**Finding the pressure that gives SrZrAl2O6 (I-42m) its wanted lattice parameter a**

Which pressure gives SrZrAl2O6 (I-42m) a lattice parameter a of 5.1150 Å, within 0.0040 Å, is the question here, and calculations with LDA in SIESTA 5.4.2 settle it. Only the settings 0, 2.5, 5 and 10 GPa enter the calculations, so the answer must come from among them.

The first run, at 5 GPa, gives 5.0926 Å.

The value so far is too low. Since pressure usually shortens the lattice parameters, the search moves to 0 GPa, which gives 5.1378 Å.

The linear estimate from the last two runs points to about 2.5 GPa. We run the nearest available setting, 2.5 GPa, and obtain 5.1150 Å.

This is within the tolerance of the target value, so the search ends.